One candidate at a time, WC calculations in SIESTA 5.4.2 give the minimum optical phonon frequency of 8 crystals with the wurtzite structure, with the aim of reaching 34.66 cm⁻¹ within 7.00 cm⁻¹.

Earlier calculations provide the mean nearest-neighbour distance for every candidate, as listed in the table.

```
candidate  mean nearest-neighbour distance (Å)
InSb                                      2.84
MgSe                                      2.59
AlAs                                      2.47
BP                                        1.97
GaN                                       1.96
AlN                                       1.90
AlSb                                      2.68
GaSb                                      2.66
```

Since earlier results for crystals with the wurtzite structure show that those with a larger mean nearest-neighbour distance mostly have a lower minimum optical phonon frequency, the mean nearest-neighbour distance of each candidate offered a guide to where its minimum optical phonon frequency would lie.

The search starts with AlN, which gives a minimum optical phonon frequency of 235.48 cm⁻¹. With the value too high, a candidate with a larger mean nearest-neighbour distance follows. InSb, whose mean nearest-neighbour distance is 2.84 Å, gives 28.31 cm⁻¹. This matches the target of 34.66 cm⁻¹, so the search stops with this crystal.